Runs at different values of the biaxial strain in its plane were performed with PBE in GPAW 26.7.0 in order to bring the maximum zone-centre phonon frequency without LO shift of GeS (single layer) to 330 cm⁻¹, within 1 cm⁻¹. The settings accessible to the calculations are restricted to -3, -1.5, 0, +1.5 and +3 %.

The initial run is performed at 0 % and gives 334 cm⁻¹. This value is too high. Since a single run does not show in which direction the setting must be changed, a second calculation is performed at -3 %, which gives 325 cm⁻¹. A straight line through the last two results reaches the target at about -1.3 %. The nearest available setting, -1.5 %, gives 330 cm⁻¹. The result therefore agrees with the target of 330 cm⁻¹ within the tolerance, so no further runs were made. In total, three runs were required.